To establish the pressure at which the lattice parameter c of SiO2 (rutile) equaled 2.6613 Å to within 0.0010 Å, a series of LDA calculations was run in VASP. Only the settings 0, 2, 4 and 8 GPa were available for the calculations.

We started at 0 GPa and obtained 2.6729 Å. The next step followed from the fact that pressure usually shortens the lattice parameters. Given that the value so far was too high, 4 GPa was evaluated and produced 2.6655 Å. Drawing a straight line through the last two points gave an estimate of about 6.3 GPa. The nearest available setting was 8 GPa, which gave 2.6584 Å. The search ended without a match. The neighbouring settings 4 GPa and 8 GPa bracketed the target of 2.6613 Å, yet both results were outside the tolerance. 8 GPa came closest, at 2.6584 Å, and a straight line between the two results reached the target at roughly 6.4 GPa.